Using VASP 6.6.1 with PBEsol, a series of runs is made to locate the thickness of a film with (110) faces at which the band gap of RbCl (CsCl type) matches 4.36 eV to within 0.01 eV. The set of permitted settings is limited to 8.2, 11, 13.7 and 16.5 Å, and any run must use one of these.

The search begins at 11 Å, where the value is 4.32 eV. That is too low, but which way to go is not yet known from one run. A trial at 8.2 Å gives 4.23 eV. The step took the value away from the target, and so 13.7 Å, on the other side, is tried next. It gives 4.34 eV. The step helped but fell short, and so 16.5 Å, beyond it, is tried next. It gives 4.36 eV. This falls within tolerance, so the search is complete after four runs.

The table below gives each of the runs described above, in the order in which they were completed.

```
thickness (Å)	band gap (eV)
11	4.32
8.2	4.23
13.7	4.34
16.5	4.36
```